For W2Mo5 (C2/m), I'm looking for the strain along [001] under uniaxial stress that gives a mean nearest-neighbour distance of 2.7037 Å ± 0.0020 Å, using PBEsol in VASP. The settings we could run are -1.5, -1, -0.5 and 0 %. Nothing in between was computed.

At -1.5 % the result is 2.6846 Å. The value so far is too low. Since stretching a crystal usually moves its atoms apart, the next run goes to -1 %, which gives 2.6945 Å.

A linear estimate gives about -0.54 %. The closest available setting is -0.5 %, with 2.7046 Å. Close enough to the target of 2.7037 Å. Done after three runs.